Finding the biaxial strain in the (001) plane that gives AlP (zinc blende) a target mean nearest-neighbour distance

At which biaxial strain in the (001) plane does the mean nearest-neighbour distance of AlP (zinc blende) come to 2.3892 Å, within 0.0010 Å? We answer this with calculations using PBEsol in GPAW. The setup permits runs at -1.2, 0, +1.2 and +2.4 %. No intermediate or further settings enter the calculation.

Starting at 0 %, we find 2.3713 Å. So far the value is too low. We know that stretching a crystal usually moves its atoms apart. The next run therefore uses +1.2 % and returns 2.3804 Å. A linear estimate from the last two runs places the target near +2.4 %. We run at +2.4 %, the closest setting available, and obtain 2.3895 Å. With this result inside the tolerance around the target of 2.3892 Å, the search concludes after three runs.